The goal is a volume per atom of 12.39 Å³, within 0.05 Å³, for CaF2 (fluorite). The setting to adjust is the pressure, and each run uses PBEsol in SIESTA. For this exercise, the available settings are limited to 0, 2, 4 and 8 GPa.

The search begins at 0 GPa, which gives 13.38 Å³. So far the result is too high, and it is known that pressure lowers the volume per atom. The search therefore continues with 4 GPa and obtains 12.81 Å³. Drawing a straight line through the last two results gives an estimate of about 6.9 GPa. We run at 8 GPa, the nearest available setting, and get 12.38 Å³. The target of 12.39 Å³ is now met within the tolerance, and the search is complete.